Finding the strain along [010] under uniaxial stress that gives Co3NiRuSi10 (Cm) a chosen volume per atom

For Co3NiRuSi10 (Cm), the aim is a volume per atom of 13.47 Å³, within 0.01 Å³. The strain along [010] under uniaxial stress is varied, and each setting is calculated with PET-OMat-S in UPET. Runs can be carried out at -2, -1, 0, +1 and +2 %, and at no other setting.

Starting at 0 %, the calculation returns 13.38 Å³. Because stretching a crystal usually gives it more volume, the search can respond to a value that is too low in a definite way. It continues with +1 %. That run gives 13.42 Å³.

The last two runs define a straight line that meets the target at roughly +2.3 %. The setting +2 % lies closest to this. It gives 13.47 Å³. This lies within the tolerance of the target, and the search ends.